Here the biaxial strain in the (100) plane serves as the setting to be tuned. The goal is a mean nearest-neighbour distance of 1.8069 Å for SiGeO4 (P-42_1m), within 0.0020 Å, as calculated with PET-OMat-S in UPET. Runs could be carried out at -2.4, -1.2, 0, +1.2 and +2.4 % and at no other setting.

Starting at -2.4 %, the calculation returns 1.7790 Å.

The value obtained so far was too low. It is known that stretching a crystal usually moves its atoms apart. The next run therefore used 0 %, on the side this points to. It gave 1.8025 Å.

A larger step in the same direction is needed. The run at +1.2 % gives 1.8142 Å.

The search ends without a setting that meets the target. The results for the neighbouring settings 0 % and +1.2 % enclose the target of 1.8069 Å. Both lie outside the tolerance. The better of the two is 0 %, which gives 1.8025 Å. Interpolating linearly between them gives about +0.5 % for the target.